Which of 9 crystals of three elements gives a band gap of 0.45 eV? We accept results within 0.10 eV. Calculations use HSE03 in the unnamed plane-wave code, one candidate at a time. Structure relaxation was done separately, with PBE.

The table below gives the known mean atomic mass of each candidate.

```
candidate	structure	mean atomic mass (u)
In2AsP	R3m	83.88
TaCo2O4	Imma	51.83
WSiO5	I4mm	41.70
MnAgO2	P6_3/mmc	48.70
Ga3InSb4	R3m	101.38
VFeSb	half-Heusler	76.18
ZnSiO3	C2/m	28.29
CaCrO4	I4_1/amd	26.01
LaAgO2	I4_1/amd	69.69
```

In earlier results for crystals of three elements, candidates whose mean atomic mass is higher mostly have a band gap that is smaller. We rely on this when choosing.

Candidate 1 is Ga3InSb4. It gives 0.00 eV. The value falls short. In2AsP has a lower mean atomic mass, namely 83.88 u. We calculate it and get 0.42 eV. This crystal matches the target within the tolerance. The search is done.